Among 10 crystals of space group R3m that contain arsenic, I searched for one with a mean nearest-neighbour distance of 2.5710 Å, within 0.0200 Å. The calculations used PBEsol in the unnamed plane-wave code, one candidate per run. The candidates and their known mean atomic mass:

| candidate | mean atomic mass (u) |
|---|---|
| In2SbAs | 106.6 |
| GaIn3As4 | 89.2 |
| B5As2PN2 | 26.3 |
| Ga2SbAs | 84.0 |
| CaInAs | 76.6 |
| AlBiSbAs | 108.2 |
| Al4As2PN | 37.8 |
| MgSnAs2 | 73.2 |
| BeGeAs2 | 57.9 |
| Ag4As4Se7S | 82.3 |

Earlier results for crystals of space group R3m that contain arsenic show that those with a higher mean atomic mass mostly have a larger mean nearest-neighbour distance. I used that to choose among the candidates. I started with In2SbAs, which gives 2.6972 Å. That is too high. So the next candidate has a lower mean atomic mass: GaIn3As4, at 89.2 u. It gives 2.5637 Å. That settles it, after two runs in total.